A search was made for the biaxial strain in the (001) plane at which the volume per atom of Li2AlGaO4 (C2/m) equals 8.76 Å³ to within 0.02 Å³, using PBE+D3 as implemented in CP2K. Calculations are available only at -1, 0, +1 and +2 %, so the search is confined to these settings.

At -1 %, the initial run yields 8.40 Å³. It is known that stretching a crystal usually gives it more volume. As the result so far was too low, the search continued with 0 %, yielding 8.52 Å³. A straight line through the last two results reaches the target at about +2.0 %. The nearest available setting is +2 %, which gives 8.77 Å³. That result falls within the tolerance, which brought the search to an end.